### Search for a target minimum direct gap among crystals of space group Fddd

Among 15 crystals of space group Fddd, a crystal with a minimum direct gap of 0.82 eV, within 0.10 eV, is sought. Candidates are calculated one after another with PBEsol, using VASP. The table below lists the formation energy of each candidate, as obtained in earlier calculations.

```
candidate  formation energy (eV/atom)
MgMn2O4                         −2.03
BiOF                            −1.85
Rb2Pd3Te4                       −0.61
K3Ca2SbO6                       −2.13
K2LiVS4                         −1.17
Ag2SeO4                         −0.46
Cs2TaAgS4                       −1.09
Rb2Pd3S4                        −0.77
K2Pd3Se4                        −0.69
SnO2                            −1.29
Cs2Pd3Se4                       −0.75
Cs2LiVS4                        −1.23
NaH2N                           −0.41
Na2SO4                          −1.91
K2VAgS4                         −0.96
```

In earlier results for crystals of space group Fddd, the formation energies and minimum direct gaps mostly move in opposite directions: a higher formation energy goes with a smaller minimum direct gap. The search draws on this.

The first calculation concerns K2LiVS4. Its minimum direct gap comes out at 1.50 eV. As the value is too high, a candidate with a higher formation energy is selected, namely Rb2Pd3S4, with −0.77 eV/atom. Its result is 1.35 eV. Because the result lies above the target, the choice falls on a crystal with a higher formation energy, namely Ag2SeO4 (−0.46 eV/atom). The calculated value is 0.53 eV. The straight line defined by the two most recent results reaches the target at a formation energy near −0.57 eV/atom. Accordingly, Rb2Pd3Te4 is calculated next, its formation energy of −0.61 eV/atom being the closest among those left. The result is 0.54 eV. Since the value falls short of the target, the next candidate should have a lower formation energy. The calculation for Cs2Pd3Se4, whose formation energy is −0.75 eV/atom, gives 1.17 eV. A straight line through the last two results puts the target at a formation energy of about −0.67 eV/atom. Of the remaining candidates, K2Pd3Se4 comes closest (−0.69 eV/atom), and it gives 0.82 eV. This lies within the tolerance, and the crystal is accordingly the one being looked for.